This report follows a search among 12 crystals of space group R-3m. The target is a Fermi velocity of 5.543 ×10⁵ m/s within 0.100 ×10⁵ m/s, and we calculate each candidate with LDA in FLEUR. A relaxation with PBE provides the crystal structures for these calculations. The table below lists the mean atomic mass of each candidate, which is already known.

```
candidate	mean atomic mass (u)
Cd2AsI	106.7
Hg2BiBr	172.5
MnCuS2	45.7
Ti2Ge	56.1
NiCu3	62.3
GaCd3	101.7
CuPt	129.3
MnCuSe2	69.1
ZrTiC2	40.8
MnCuTe2	93.4
In2TeS	97.3
ZrVC2	41.5
```

The search relies on earlier results for crystals of space group R-3m, in which a higher mean atomic mass mostly comes with a higher Fermi velocity.

First we calculate ZrTiC2 and obtain 5.379 ×10⁵ m/s. To bring the value up, we take ZrVC2, a crystal with a higher mean atomic mass of 41.5 u. The result is 3.912 ×10⁵ m/s. Against the rule of thumb, ZrVC2 takes us further from the target. The mean atomic mass is clearly not all that counts, and we go on. To bring the value up, we take MnCuSe2, a crystal with a higher mean atomic mass of 69.1 u. The result is 5.525 ×10⁵ m/s. This crystal is the one the search looks for, so it ends here.